The task is to find the biaxial strain in the (11-20) plane at which InCuO2 (R-3m) has a volume per atom of 13.840 Å³, allowing a deviation of 0.020 Å³. To do so, we perform calculations with PBEsol in the unnamed plane-wave code. The calculations can be carried out only at the following settings: 0, +0.75, +1.5 and +2.25 %.

To begin with, we try 0 %, and the result is 13.636 Å³. Our result is too low, and we use what is known to decide the next step. As stretching a crystal usually gives it more volume, the appropriate setting is +1.5 %. With it we obtain 13.840 Å³. The result meets the target of 13.840 Å³ within the tolerance, and no further runs are needed.